A screen of crystals that contain magnesium for a chosen formation energy

To find a crystal with a formation energy of -0.42 eV/atom (tolerance 0.10 eV/atom) among 13 crystals that contain magnesium, we calculated candidates individually with SevenNet-l3i5 in SevenNet. For each candidate, the table below lists the volume per atom from earlier calculations.

\begin{tabular}{lr}
\hline
candidate & volume per atom (Å³) \\
\hline
Mg2ZnGeO4 (P4mm) & 12.275 \\
MgBi2O6 (C2/m) & 14.481 \\
Mg3CdF8 (Cmcm) & 12.478 \\
Mg2Sn2SeS3 (Cm) & 22.676 \\
Mg2Ti3O8 (P6\_3mc) & 11.205 \\
MgPd (CsCl type) & 16.221 \\
Mg4Zn2CdO7 (C2/m) & 10.463 \\
La3Mg (Cu3Au type) & 33.697 \\
LiMg (CsCl type) & 20.168 \\
Mg2Hf3O8 (P6\_3mc) & 12.646 \\
MgHf2ZnO6 (R3) & 11.836 \\
Mg2ZrTiO6 (P4/mcc) & 11.819 \\
MgSnO3 (R32) & 11.714 \\
\hline
\end{tabular}

Guided by earlier results for crystals that contain magnesium, candidates were chosen on the basis that a larger volume per atom mostly goes with a higher formation energy among them.

The first candidate, Mg2Ti3O8, gives a formation energy of -2.94 eV/atom. Next, Mg2Sn2SeS3 was chosen for its larger volume per atom of 22.676 Å³, since the previous value was too low. It yields -0.83 eV/atom. With the value below the target, we turned to La3Mg, whose volume per atom is larger at 33.697 Å³, giving -0.05 eV/atom. With the results in hand and the search rule applied, the wanted crystal is expected to have a volume per atom between 22.676 Å³ and 33.697 Å³. Among the candidates not yet tried, none lies in that range, and the search therefore ends here. The closest value was found for La3Mg, namely -0.05 eV/atom.